The task is to find, among 14 crystals of three elements, the one with a maximum zone-centre phonon frequency without LO shift of 196.25 cm⁻¹ within 30.00 cm⁻¹. Calculations with PET-OMAD-S+D3(BJ) in UPET treat the candidates one by one. Earlier calculations provide the mean nearest-neighbour distance of every candidate. The table shows these values.

\begin{tabular}{lrr}
\hline
candidate & structure & mean nearest-neighbour distance (Å) \\
\hline
Zr2SiN4 & I-42d & 1.8332 \\
As2Te2Se & R3m & 2.7523 \\
Hf5GeN8 & Pm & 1.9859 \\
Sr2IBr3 & P-6m2 & 2.9424 \\
WMo3S8 & P-6m2 & 2.3813 \\
Hf2GeN4 & P2\_1/m & 1.9349 \\
Ta3SbO10 & Pm & 1.9210 \\
CdSiBi2 & I-42d & 2.7039 \\
Li5AgCl6 & C2/m & 2.5006 \\
MgCd5Te6 & P3m1 & 2.7702 \\
Ga3AlN4 & R3m & 1.9138 \\
AlIn4As5 & R3m & 2.5530 \\
MgGeN2 & R3m & 1.8672 \\
Zn3CdO4 & P3m1 & 1.9735 \\
\hline
\end{tabular}

Earlier results for crystals of three elements show that those with a larger mean nearest-neighbour distance mostly have a lower maximum zone-centre phonon frequency without LO shift. This guides the choice of candidates.

Ga3AlN4 comes first and gives 773.78 cm⁻¹. Since the value lies above the target, the search picks As2Te2Se, whose mean nearest-neighbour distance of 2.7523 Å is larger. It gives 204.31 cm⁻¹. With this match, the search concludes after two runs.